## Matching a wanted band gap within crystals of three elements: a computational search

Among 10 crystals of three elements, we look for a band gap of 4.3 eV, allowing 0.2 eV. Candidates are calculated one after another with r2SCAN in GPAW.

Earlier calculations give the formation energy of each candidate, listed below.

```
candidate,structure,formation energy (eV/atom)
Hf2SeN2,P-3m1,-1.875
NaTlCl3,Fm-3m,-1.229
Al3Cu2Pt,Fmm2,-0.330
InTlTe2,I4/mcm,-0.485
Ta2Nb4S15,Cm,-0.889
Nb2Pb3O8,C2,-2.156
Cd5Hg3Te8,Pm,-0.430
HfRhGe,P-62m,-0.927
Al4GeO8,C2/m,-2.930
BaLiAs,P-6m2,-1.128
```

Among crystals of three elements, a higher formation energy has mostly gone with a smaller band gap in earlier results. We use this to pick candidates.

Starting with Cd5Hg3Te8, we obtain a band gap of 0.5 eV. The value is too low, and Al4GeO8, having a lower formation energy of -2.930 eV/atom, is therefore examined. It gives 4.8 eV. To bring the value down, the search moves to a higher formation energy and takes Nb2Pb3O8 (-2.156 eV/atom), which gives 3.4 eV. The search closes here with no crystal found. Based on the results and the search rule, the wanted crystal should have a formation energy between -2.930 eV/atom and -2.156 eV/atom. No remaining candidate lies there, and the nearest value came from Al4GeO8, with 4.8 eV.